Finding the thickness of a film with (0001) faces at which Ni (hcp) reaches a target net spin moment per atom

The net spin moment per atom of Ni (hcp) is to reach 0.68 μB, within 0.01 μB, by a suitable choice of thickness of a film with (0001) faces. Calculations with LDA in VASP 6.6.1 find it. Runs are possible only at 4, 8, 12.1 and 16.1 Å.

A first run at 12.1 Å yields 0.61 μB.

This is too low, and one run cannot show which way to go, so a second run is made at 4 Å. It gives 0.68 μB. The result meets the target 0.68 μB within the tolerance, so no further run is needed.